Which biaxial strain in the (010) plane gives Co3Si2Ge (Cmmm) a density of 7.77 g/cm³, to within 0.01 g/cm³? We find out by calculating with PBEsol in GPAW 26.7.0. The runs are limited to -2, -1, 0, +1 and +2 %, and nothing in between.

We start at 0 % and get 7.66 g/cm³. Right now we are too low. Here the physics helps: stretching a crystal usually lowers its density. That points us to -1 %, which gives 7.72 g/cm³.

A straight line through our last two results says about -1.8 %. We pick -2 %, the setting nearest to it, and get 7.77 g/cm³. This one lands close enough to 7.77 g/cm³, inside the tolerance, and the search ends.

The table below lists every run from above, in the order we ran them.

| strain (%) | density (g/cm³) |
|---|---|
| 0 | 7.66 |
| -1 | 7.72 |
| -2 | 7.77 |